**Search among crystals of space group Fm-3m for a target band gap**

Sought is a crystal among 14 crystals of space group Fm-3m whose band gap is 0.9 eV (within 0.2 eV). Candidates are calculated one after the other with LDA, using ABINIT 10.8.3. The calculations were done on structures that had previously been relaxed with r2SCAN. Already available for all candidates is the mean atomic mass, as listed below.

| candidate | mean atomic mass (u) |
|---|---|
| K2PtBr6 | 83.6 |
| SbF3 | 44.7 |
| Sr6BiSbN2 | 88.4 |
| Rb2KAsF6 | 39.9 |
| Sr2ZrPbO6 | 57.0 |
| K2InCuCl6 | 46.9 |
| K2SeBr6 | 70.7 |
| AlPb2BiO6 | 74.6 |
| Rb2KScF6 | 36.9 |
| Rb2NbVO6 | 41.1 |
| Rb2InCuCl6 | 56.2 |
| K3Sb | 59.8 |
| SrNb2PbO6 | 57.7 |
| YF3 | 36.5 |

For crystals of space group Fm-3m, earlier results indicate that the band gap is mostly smaller when the mean atomic mass is higher. This trend was applied when selecting candidates.

The first candidate is Sr6BiSbN2, for which 0.3 eV is obtained.

The result is below the target. K2PtBr6, whose mean atomic mass is lower (83.6 u), is calculated next, and 0.9 eV is obtained.

0.9 eV is calculated for K2PtBr6, so the target is met.